## Searching films that contain aluminium for a target band gap

Which of 11 films that contain aluminium has a band gap of 1.81 eV, within 0.07 eV? Each candidate is calculated in turn. The calculations use LDA in VASP 6.6.1. Each candidate already has a calculated mean nearest-neighbour distance. The values are as follows.

```
candidate          crystal structure                    film  mean nearest-neighbour distance (Å)
AlIn4As2P3(11-20)                R3m                   8.2 Å                                 2.48
AlIn2SbAs2(010)                 Imm2                   6.4 Å                                 2.59
AlNi(10-11)                   P6/mmm                   4.8 Å                                 2.33
Al4Cu2AgPd(110)                    –  8 Å, Pd at the surface                                 2.52
BeAlAu4(110)                       –  9 Å, Be at the surface                                 2.51
GaAlP2(11-20)                   P3m1                   9.6 Å                                 2.32
TiTaAl4(100)                    P2/m                  18.1 Å                                 2.68
Al3GaO6(0001)                      –  9 Å, Ga at the surface                                 1.81
AlGa2P3(11-20)                  P3m1                   3.8 Å                                 2.27
AlAs(110)                zinc blende                  12.2 Å                                 2.43
Al5SbAs3P(11-20)                 R3m                   4.0 Å                                 2.38
```

The candidates are films that contain aluminium. For such films that contain aluminium, earlier results link a larger mean nearest-neighbour distance with a smaller band gap in most cases. The choice relies on this link.

The search starts with AlIn4As2P3(11-20). The result is 1.15 eV. The value falls short. A smaller mean nearest-neighbour distance should help. Al5SbAs3P(11-20) has 2.38 Å and gives 1.77 eV. The match is found. The search ends here, after two runs.